Which of 11 crystals that contain selenium has an effective hole mass of 0.19 mₑ, within 0.03 mₑ? We calculate the effective hole mass for one candidate at a time, with PBEsol in VASP 6.6.1. Earlier calculations give the minimum direct gap of each candidate. The table below lists them.

| candidate | minimum direct gap (eV) |
|---|---|
| CdSe (wurtzite) | 0.5 |
| MgCd5SeS5 (P3m1) | 0.9 |
| Mg3Cd5SeS7 (P3m1) | 1.1 |
| As2Se5 (Fdd2) | 1.5 |
| NaHfCu3Se4 (P-43m) | 1.4 |
| Li6SeC (R-3m) | 0.9 |
| Sc2ZnTe2Se2 (C2) | 1.4 |
| MgCd5Se4S2 (P3m1) | 0.8 |
| Be4Te3Se (P-43m) | 1.8 |
| VTl3Se4 (I-43m) | 1.5 |
| Zn2Pb3Se2S3 (Cm) | 1.1 |

The minimum direct gap helps us here. In earlier results for crystals that contain selenium, crystals with a larger minimum direct gap mostly also had a larger effective hole mass. We start with MgCd5SeS5. The result is 0.39 mₑ. This lies above the target. So we move to a smaller minimum direct gap. MgCd5Se4S2 has 0.8 eV and gives 0.29 mₑ. Too high. We need a smaller minimum direct gap, so we take CdSe (0.5 eV). It gives 0.17 mₑ. The result is close enough to 0.19 mₑ, and the search stops here.